At what strain along [1-100] under uniaxial stress does the maximum zone-centre phonon frequency without LO shift of WS2 (P6_3/mmc) reach 435.35 cm⁻¹, to within 0.40 cm⁻¹? We answer this with calculations using PBE+D3(BJ) in VASP. Calculations can only be run at the following settings: 0, +1.5, +3 and +4.5 %.

We start at 0 %, which gives 438.23 cm⁻¹. At the extreme setting the value is too high. With no setting further out to try, the search has to continue on the opposite side, and +1.5 % is the next candidate. Its result is 435.57 cm⁻¹. That is within the tolerance, so the search finishes after two runs.